The task: find the strain along [001] under uniaxial stress at which ScGa2In3N6 (C2/m) has a density of 7.45 g/cm³, to within 0.01 g/cm³. We compute with PBEsol in VASP. Runs are possible at 0, +1, +2 and +3 %, and at no other setting.

We begin with 0 %. The result is 7.49 g/cm³.

The current result is too high. We use the fact that stretching a crystal usually lowers its density and choose +1 % as the next setting. This run gives 7.45 g/cm³. That is close enough to the target 7.45 g/cm³, and the search ends. It takes two runs in total.